The aim was to find the share of N replaced by C that brings the lattice parameter a of Ta3NbN4O4 (Cm) to 13.170 Å, within 0.010 Å. I calculated it with r2SCAN in VASP. I can only run the calculation at the following settings: 0, 8.33, 12.5 and 25 %.

I started at 8.33 %, which gives 13.137 Å. The value is too low. With a single run the direction is not yet clear, so I tried 25 % next, which gives 13.400 Å. Since the target falls between the results at 8.33 % and 25 %, the next run was at 12.5 %, between the two. The result is 13.166 Å. I accepted this value, since it lies within the tolerance, and made no further runs.